Among 9 crystals of space group P4/mmm that contain molybdenum, we want one whose formation energy comes to -0.279 eV/atom, within 0.020 eV/atom. Calculations run one candidate at a time with r2SCAN in the unnamed plane-wave code.

The following table gives the known mean atomic mass of each candidate.

```json
[
  {"candidate": "NbPtMo2", "mean atomic mass (u)": 120},
  {"candidate": "TiMo5", "mean atomic mass (u)": 88},
  {"candidate": "Rh2WMo", "mean atomic mass (u)": 121},
  {"candidate": "Ti2NiMo", "mean atomic mass (u)": 63},
  {"candidate": "TiMoN2", "mean atomic mass (u)": 43},
  {"candidate": "NbMo3N4", "mean atomic mass (u)": 55},
  {"candidate": "TiMoC2", "mean atomic mass (u)": 42},
  {"candidate": "CoMo", "mean atomic mass (u)": 77},
  {"candidate": "NbVMo2", "mean atomic mass (u)": 84}
]
```

Past results for crystals of space group P4/mmm that contain molybdenum point the way: a higher mean atomic mass has mostly come with a higher formation energy, and the choice follows from that.

1. The search begins with NbVMo2. Its formation energy is -0.090 eV/atom.
2. The result is too high, so the next mean atomic mass should be lower. Ti2NiMo has 63 u. It gives -0.266 eV/atom.

With that, the crystal we were after is found, after two runs.